## Screening crystals that contain gallium for a prescribed density

We search 10 crystals that contain gallium for a density of 4.967 g/cm³, allowing a tolerance of 0.200 g/cm³. Each candidate is treated individually with Quantum ESPRESSO at the PBE level.

For every candidate, the mean atomic mass is available beforehand and is summarized in the table.

| candidate | structure | mean atomic mass (u) |
|---|---|---|
| Ga4Ni3Pt | R3 | 81.3 |
| Ga4P3N | P-43m | 48.2 |
| Ga5Sb2As2P | Cm | 77.3 |
| V2GaN | P6_3/mmc | 46.4 |
| SrGaGeH | P3m1 | 57.7 |
| GaPb4 | I4/mmm | 179.7 |
| Zn3GaInO6 | R3m | 43.3 |
| GaIn2Sb2As | P3m1 | 103.0 |
| LiMg6GaO8 | P4/mmm | 21.9 |
| GaIn2P3 | Cmc2_1 | 65.4 |

As earlier results for crystals that contain gallium show, candidates whose mean atomic mass is higher usually have a density that is higher as well. The search is steered by this trend.

The initial candidate, GaPb4, returns a density of 10.136 g/cm³.

This result is too high, so a crystal with a lower mean atomic mass is chosen next: Ga5Sb2As2P, with a mean atomic mass of 77.3 u. It gives 5.044 g/cm³.

This identifies the crystal sought, and no further candidates need to be examined.